The target was a bulk modulus of 46.4 GPa, within 4.0 GPa, among 11 crystals that contain sodium. Calculations used MACE-MPA-0 in MACE 0.3.16, one candidate at a time. Each candidate's formation energy, as obtained in earlier calculations, is given in the following table.

| candidate | structure | formation energy (eV/atom) |
|---|---|---|
| Na6CuAgO4 | R-3 | −1.1131 |
| NaGaSiGeO6 | C2 | −2.2599 |
| NaLi2C3N3O3 | Cm | −1.1011 |
| RbNaO2 | Pmmn | −1.1082 |
| NaLa3Au2O6 | C2/m | −2.4981 |
| NaLiNb2O6 | Cmmm | −2.5461 |
| Na8TiSn3O12 | C2 | −2.0216 |
| Na2La2Sb2O | Imm2 | −1.4560 |
| NaAg4Br5 | C2/m | −0.7019 |
| Na2TaNbO6 | P4mm | −2.6820 |
| Na4Mg2SeS3 | Fmm2 | −1.1247 |

For crystals that contain sodium, earlier results indicated that the bulk modulus was mostly lower when the formation energy was higher. Candidates were picked on that basis.

The search began with Na2TaNbO6, which gave 134.2 GPa. Since the value exceeded the target, Na4Mg2SeS3 was chosen for its higher formation energy of −1.1247 eV/atom. Its result was 27.7 GPa. A linear estimate from the last two results placed the target near a formation energy of −1.3981 eV/atom. The closest candidate left was Na2La2Sb2O, at −1.4560 eV/atom, which gave 48.2 GPa. With this result inside the tolerance, the crystal was identified and no further candidates were examined. The search used three runs.